This entry seeks the biaxial strain in the (001) plane at which KTaO3 (cubic perovskite) has a strain normal to the plane of 0.896 %. A deviation of 0.090 % is accepted. The runs use PET-OMat-S in UPET 0.3.1. Only the settings -2.4, -1.2, +1.2 and +2.4 % are available for runs.

Starting at +2.4 % gives a value of −0.809 %.
The result up to now is too low. The relevant fact is that a crystal that is stretched in a plane usually gets thinner across it. This points toward +1.2 %. At +1.2 % the value is −0.410 %.
The last two runs define a straight line. It meets the target at about −2.7 %. At −2.4 %, the nearest setting, the value is 0.929 %.
This value counts as a match for the target of 0.896 %. The search ends here.